At which pressure does the mean nearest-neighbour distance of Sr2ZrSnO6 (P4/mmm) reach 2.1993 Å? We allow a tolerance of 0.0020 Å and find the answer with PBE calculations in GPAW. To answer this, we work with a short list of settings: 0, 3, 6 and 9 GPa. No other settings can be used for the runs.

To start, we run the calculation at 0 GPa. It gives 2.2256 Å. At this point the result is too high. Here a basic fact helps us: pressure usually brings the atoms closer together. Following it, we choose 3 GPa for the next run and obtain 2.2117 Å. A linear estimate from the last two runs puts the target at about 5.7 GPa. The nearest setting we can use is 6 GPa, which gives 2.1989 Å. This is within the tolerance, so we stop. In total the search needed three runs.